At which pressure does the density of Ni6Pt2Si7Ge (Pm) come to 8.555 g/cm³, within 0.030 g/cm³? The search answers this with r2SCAN calculations in the unnamed code. Calculations are available only at 0, 5, 10 and 15 GPa.

Run 1 is at 0 GPa and gives 8.141 g/cm³. A result that is too low calls for a change of setting. The change is chosen because pressure raises the density. 5 GPa is taken next. It yields 8.360 g/cm³.

The last two runs define a straight line. It meets the target at about 9.5 GPa. The next run is at 10 GPa, the nearest available setting, and gives 8.559 g/cm³. The target of 8.555 g/cm³ is reached within the tolerance. The search ends after three runs.